At which pressure does ZrHfCN (P4/mmm) reach a volume per atom of 12.001 Å³, within 0.010 Å³? We answer that by running PBEsol calculations in the unnamed plane-wave code. Keep in mind that the choices are 0, 1.5, 3 and 4.5 GPa. We can't do a run at any other setting.

The first run, at 0 GPa, gives 12.044 Å³. The value so far is too high, and we know that pressure lowers the volume per atom. That points us to 1.5 GPa, which gives 11.976 Å³. So the search ends without a match. The settings 0 GPa and 1.5 GPa sit next to each other and bracket 12.001 Å³, yet both miss the tolerance. The best we have is 1.5 GPa with 11.976 Å³, and interpolating linearly puts the target at roughly 0.9 GPa.